# Looking through crystals of space group C2/m that contain chlorine for a given shear modulus

We look for a shear modulus of 14 GPa, to within 1 GPa, among 9 crystals of space group C2/m that contain chlorine, calculating the candidates one by one with PET-OMat-S+D3(BJ) in UPET 0.3.1. For each candidate, the volume per atom is available from previous calculations and is listed below.

\begin{tabular}{lr}
\hline
candidate & volume per atom (Å³) \\
\hline
ZrHfN2Cl2 & 16.972 \\
NbBiCl8 & 28.421 \\
CaCdCl4 & 26.285 \\
CdHgCl4 & 25.700 \\
MgZnCl4 & 21.589 \\
Mg2ZnCl6 & 21.782 \\
ZrSnN2Cl2 & 17.460 \\
Cd2HgCl6 & 25.537 \\
InAgCl4 & 25.121 \\
\hline
\end{tabular}

Earlier results for crystals of space group C2/m that contain chlorine show that those with a larger volume per atom mostly have a lower shear modulus, and we use this to guide the choice.

Starting with ZrSnN2Cl2, we get 16 GPa. Too high, so we move to a larger volume per atom and try MgZnCl4 (21.589 Å³). Its result is 14 GPa. With 14 GPa, MgZnCl4 meets the target of 14 GPa, and the search ends after two runs.